**Finding the biaxial strain in the (010) plane that gives Ga3InSb2As2 (Amm2) a chosen volume per atom**

Using PBE in SIESTA 5.4.2, we look for the biaxial strain in the (010) plane that brings the volume per atom of Ga3InSb2As2 (Amm2) to 29.229 Å³, within 0.100 Å³. We restrict the search to 0, +1.5, +3 and +4.5 %, since these are the only settings at which a run is possible.

A first calculation at 0 % gives 28.868 Å³.

The value so far is too low. Since stretching a crystal usually gives it more volume, we move to +3 %, which gives 30.137 Å³.

The last two runs, joined by a straight line, put the target at about +0.9 %. We take +1.5 % as the nearest setting and find 29.509 Å³.

We find no setting within the tolerance. The results for 0 % and +1.5 % enclose the target, 29.229 Å³, and +1.5 % lies closest at 29.509 Å³. Drawing a straight line between the two, we estimate the target at about +0.8 %.